The question here is which share of Al replaced by Zn gives Li3Al2 (R-3m) a lattice parameter c of 14.003 Å, within 0.005 Å. It is answered by a series of PET-OMAD-S calculations in UPET 0.3.1. Calculations are available only at the settings 0, 7.14, 12.5 and 25 %.

Starting at 12.5 %, the calculation produces 13.979 Å.

The first result falls short of the target. To learn which way the value changes, a second run is made at 25 %, and it yields 13.926 Å.

A straight line through the last two runs reaches the target at about 6.8 %. The nearest available setting is 7.14 %, which gives 14.002 Å.

The result falls within the tolerance, which ends the search after three runs.